For In2Pt (antifluorite), the pressure is sought at which the density comes to 11.072 g/cm³ (within 0.020 g/cm³). Calculations with PBEsol in GPAW 26.7.0 were used for this. The available settings are limited to 0, 1, 2, 3 and 4 GPa.

At 0 GPa, a value of 10.967 g/cm³ is obtained. The value so far is too low. Since pressure raises the density, the next run uses 1 GPa, which gives 11.065 g/cm³. The target of 11.072 g/cm³ is thus met within tolerance, and the search stops here.